Finding a crystal of the desired work function among sheets that contain tantalum

The search covered 15 sheets that contain tantalum, and the aim was a work function of 5.715 eV, within 0.050 eV. The work function was obtained for each candidate in turn with LDA in SIESTA 5.4.2.

Earlier calculations had already given the mean nearest-neighbour distance for every candidate. These values are collected below.

| candidate | form | mean nearest-neighbour distance (Å) |
|---|---|---|
| Ta2PdS6 | 2 layers | 2.3830 |
| Ta2PbS6 | single layer | 2.4941 |
| TaMoS4 | 2 layers | 2.4057 |
| TaWS4 | 2 layers | 2.4109 |
| TaSeS | single layer | 2.4908 |
| TaS2 | turned 180°, S over S | 2.4451 |
| TaSbSe4 | 2 layers | 2.6011 |
| TaSnS4 | 2 layers | 2.4569 |
| TaSnSe4 | 3 layers | 2.5933 |
| TaMoSe4 | single layer | 2.5530 |
| HfTaSe4 | single layer | 2.5966 |
| TaPtSeS3 | 2 layers | 2.4136 |
| TaSe2 | 3 layers | 2.5806 |
| TaNbO4 | 2 layers | 2.0151 |
| TaMoSe3S | single layer | 2.4685 |

Previous results had indicated that, among sheets that contain tantalum, a larger mean nearest-neighbour distance usually meant a smaller work function, and candidates were chosen with this in view.

Starting with TaSe2, the calculation gave 5.059 eV. Too low a value led to TaMoS4, whose mean nearest-neighbour distance of 2.4057 Å was smaller. The calculation gave 6.159 eV. By a linear estimate through the last two results, the target lay at a mean nearest-neighbour distance of about 2.4763 Å. Of those not yet calculated, TaMoSe3S, at 2.4685 Å, came closest. It gave 5.821 eV. A straight line through the last two results put the target at a mean nearest-neighbour distance of about 2.4882 Å. Of the candidates left, TaSeS came nearest, at 2.4908 Å, and it gave 5.987 eV. Contrary to the rule of thumb, TaSeS gave a value further from the target. The mean nearest-neighbour distance was thus not the only factor, and the search continued. Since the result was too high, the search moved to TaMoSe4, a crystal with a larger mean nearest-neighbour distance of 2.5530 Å. Its value was 5.724 eV. The calculation for TaMoSe4 gave 5.724 eV, which met the target. In all, five runs had been made.